Which of 12 crystals of space group I4/mcm comes to a formation energy of -0.58 eV/atom, give or take 0.08 eV/atom? To find out, MACE-MPA-0 calculations in MACE 0.3.16 are run for one candidate at a time. Values of the mean nearest-neighbour distance from earlier calculations are available for all candidates and are shown below.

| candidate | mean nearest-neighbour distance (Å) |
|---|---|
| Ba3SiO5 | 2.145 |
| InSe | 2.856 |
| InP | 2.737 |
| GaTe | 2.857 |
| Al2Pt | 2.629 |
| Ta2Si | 2.610 |
| Mg2Ge | 2.837 |
| InTe | 3.057 |
| Co2Pd | 2.277 |
| CaOsO3 | 2.067 |
| GaTlSe2 | 2.678 |
| InS | 2.725 |

Earlier results for crystals of space group I4/mcm point to a tendency for the formation energy to be higher when the mean nearest-neighbour distance is larger, and the search makes use of this. First to be calculated is InTe, which comes out at -0.32 eV/atom. The value is too high, which points to a smaller mean nearest-neighbour distance. The next choice, GaTe at 2.857 Å, yields -0.28 eV/atom. The rule of thumb fails for GaTe, whose result lies further from the target than before. Evidently the mean nearest-neighbour distance is not the only factor, and the search proceeds. Since the result lies above the target, the next candidate should have a smaller mean nearest-neighbour distance. The crystal InP, with 2.737 Å, gives 0.26 eV/atom. The result for InP moved away from the target, against the rule of thumb, so the mean nearest-neighbour distance is clearly not all that counts. The search continues nonetheless. To bring the result down, a crystal with a smaller mean nearest-neighbour distance is needed, and Ta2Si, with a mean nearest-neighbour distance of 2.610 Å, gives -0.57 eV/atom. This meets the target of -0.58 eV/atom within the tolerance, so this crystal is the match, after four runs.